Here is the search for a density of 4.4 g/cm³, within 0.1 g/cm³, among 15 crystals that contain arsenic. Each candidate was calculated in turn with PET-OMAD-S in UPET 0.3.1.

Below is the mean atomic mass of each candidate, which was known beforehand.

| candidate | structure | mean atomic mass (u) |
|---|---|---|
| Li3As | P6_3/mmc | 23.94 |
| B2SbAs | P3m1 | 54.58 |
| Ga4SbAsP2 | Cm | 67.19 |
| ZnSnAsP | Cc | 72.50 |
| BAs | rock salt | 42.87 |
| GaIn4SbAs4 | R3m | 95.05 |
| Al2GaAs2N | P3m1 | 47.92 |
| AlIn4Sb3As2 | R3m | 100.14 |
| GaB5As3N3 | Cm | 32.55 |
| Al8As5P3 | R3m | 42.71 |
| Al3AsP2 | P-3m1 | 36.30 |
| Al6As | R-3m | 33.83 |
| AlIn5As6 | P3m1 | 87.55 |
| Ga2In5As7 | R3m | 88.43 |
| Li4MgZn3As4 | P-43m | 45.66 |

To choose, I relied on what earlier results show for crystals that contain arsenic: where the mean atomic mass is higher, the density is mostly higher too.

Starting with AlIn5As6, I got a density of 5.3 g/cm³. The value was above the target. Going to a lower mean atomic mass meant Ga4SbAsP2, at 67.19 u, which gave 4.9 g/cm³. Going by a straight line through the last two results, a mean atomic mass of about 41.74 u should hit the target. That made Al8As5P3, with 42.71 u, the next choice, and it gave 3.2 g/cm³. Drawing a straight line through the last two points suggests a mean atomic mass of roughly 59.99 u. The closest remaining candidate is B2SbAs, at 54.58 u, which gave 5.8 g/cm³. The last two results, joined by a straight line, point to a mean atomic mass of about 48.19 u. Among those left, Al2GaAs2N is closest with 47.92 u. Its result was 4.4 g/cm³. That puts it within the tolerance, so I stopped the search with this crystal.